### Locating a crystal with a set volume per atom among crystals of space group Pmn2_1

Task: find which of 11 crystals of space group Pmn2_1 has a volume per atom of 14.362 Å³, within 0.500 Å³. The volume per atom is calculated for one candidate at a time with LDA in GPAW.

The known mean atomic mass of each candidate is listed below.

| candidate | mean atomic mass (u) |
|---|---|
| In2SeS | 85.2 |
| NiIrSiGe | 87.9 |
| Cu3AsS4 | 49.2 |
| HfVSi2 | 71.4 |
| ZrHfAs4 | 94.9 |
| NiPtGe2 | 99.8 |
| GaAlN2 | 31.2 |
| WMoTe4 | 131.7 |
| BeCdO2 | 38.4 |
| NiPdSn2 | 100.6 |
| WMoSe4 | 99.3 |

Guiding rule, from earlier results for crystals of space group Pmn2_1: the mean atomic mass and the volume per atom mostly rise together, so a higher mean atomic mass points to a larger volume per atom.

1. The first candidate is WMoTe4. Its volume per atom comes out as 24.007 Å³.
2. This is too high, so a crystal with a lower mean atomic mass is next: HfVSi2, with 71.4 u. It gives 14.488 Å³.

This crystal meets the target, and no further candidates need to be checked.